Finding the biaxial strain in the (0001) plane that gives Zr2Hf3Se7S3 (P3m1) a chosen in-plane stress

Which biaxial strain in the (0001) plane gives Zr2Hf3Se7S3 (P3m1) an in-plane stress of 0.99 GPa? The tolerance is 0.20 GPa. Runs with MACE-MPA-0+D3(BJ) in MACE 0.3.16 settle this. Each run must use one of the settings -1.5, -0.75, +0.75 and +1.5 %.

Run one is at −0.75 %. It gives −1.07 GPa. The result up to now is too low. The relevant fact is that more stretching needs more tensile stress. This points toward +1.5 %. At +1.5 % the value is 1.92 GPa. A straight line through the last two runs reaches the target at about +0.80 %. The nearest available setting is +0.75 %. It gives 0.99 GPa. The tolerance is met. The search is complete after three runs.